Using UPET 0.3.1 and PET-MAD-S 1.6, the mean nearest-neighbour distance is calculated for candidates from a set of 11 crystals of space group Cmcm, one at a time, until a value within 0.05 Å of 2.51 Å is found.

The following table gives the mean atomic mass of every candidate, which is available in advance.

```
candidate  mean atomic mass (u)
BiSbO4                       66
Li2La2Si3                    54
CsPbI3                      144
TiCuGe                       61
MgAl2Cu                      35
BaFe2S3                      58
TlI                         166
ZrSi2                        49
La3NbO7                      57
ZrTiGe                       71
TlGeI3                      132
```

For crystals of space group Cmcm, earlier results indicate that mean atomic mass and mean nearest-neighbour distance mostly rise together: a higher mean atomic mass goes with a larger mean nearest-neighbour distance. This relation is used to select candidates. The first candidate is TlI. Its mean nearest-neighbour distance is 3.36 Å. Since the value exceeds the target, the search moves to a lower mean atomic mass. ZrTiGe, at 71 u, gives 2.67 Å. Assuming a linear relation between the last two points gives 49 u. The remaining candidate closest to this in mean atomic mass is ZrSi2 (49 u). Its value is 2.57 Å. The two most recent results, on a straight line, reach the target at a mean atomic mass of approximately 36 u. Calculated next: MgAl2Cu (35 u), with 2.52 Å. The search is complete: the crystal sought has been identified after four runs.